At what pressure does LiGa2Ir (Heusler) reach a density of 10.84 g/cm³, to within 0.04 g/cm³? Calculations with LDA in ABINIT answer this. The runs are restricted to 0, 3, 6, 9 and 12 GPa. No other settings can be used.

We start at 0 GPa, which gives 10.64 g/cm³. So far the result is too low, and we know that pressure raises the density. That points to 6 GPa as the next setting. It gives 11.04 g/cm³. Drawing a straight line through the last two results puts the target at roughly 3.0 GPa. We therefore run at 3 GPa, the closest setting available, and get 10.85 g/cm³. This meets the target of 10.84 g/cm³ within the tolerance, so no further runs are needed.